Out of 14 crystals that contain cobalt, we want the one with a density of 11.47 g/cm³ within 0.20 g/cm³. The density comes from PBE calculations in the unnamed code, done candidate by candidate.

Below is the mean atomic mass of each candidate, known before the search starts.

```
candidate,mean atomic mass (u)
CoRu4 (P6_3/mmc),93
CoSi (CsCl type),44
CoSn (P6/mmm),89
KCo3 (Cu3Au type),54
Co3O (Cu3Au type),48
CoTeH (P6_3/mmc),63
CoO (WC type),37
Co5Ru (P-62m),66
CoO (R3m),37
CoCl (CsCl type),47
CoSi2 (P-3m1),38
CoGe (C2/m),66
Co2Br (P4/nmm),66
CoO (zinc blende),37
```

A useful guide for crystals that contain cobalt: in earlier results, a higher mean atomic mass mostly came with a higher density. We choose candidates with this in mind.

1. The first candidate is Co2Br. Its density comes out as 5.75 g/cm³.
2. Since we fell short, we look for a higher mean atomic mass. CoRu4, at 93 u, gives 11.56 g/cm³.

That is within the tolerance, so this is the crystal we were looking for.